Search over pressure for a target minimum direct gap of Cl (Cmce)

The target was a minimum direct gap of 2.427 eV, within 0.003 eV, for Cl (Cmce), to be reached by choosing the pressure. The calculations were done with LDA in FLEUR. All crystal structures came from an earlier relaxation with HSE06+D3. Only 0, 1.5, 3 and 6 GPa were available as settings for the runs.

The first run, at 0 GPa, gave 2.527 eV. Because the first run had already used an extreme setting and its value was too high, the search could only move in one direction. The next run used 1.5 GPa, which gave 2.436 eV. This moved toward the target without reaching it, so the search continued in the same direction to 6 GPa, which gave 2.383 eV. The target lay between the results at 1.5 GPa and 6 GPa, so the next run was at 3 GPa, between them. It gave 2.420 eV. Between the adjacent settings 1.5 GPa and 3 GPa, the result passed through 2.427 eV without either value landing within the tolerance. The recorded best was 3 GPa, with 2.420 eV. On a straight line between the two results, the target would be reached at about 2.3 GPa.

The following table records every run described above, in order of execution.

| pressure (GPa) | minimum direct gap (eV) |
|---|---|
| 0 | 2.527 |
| 1.5 | 2.436 |
| 6 | 2.383 |
| 3 | 2.420 |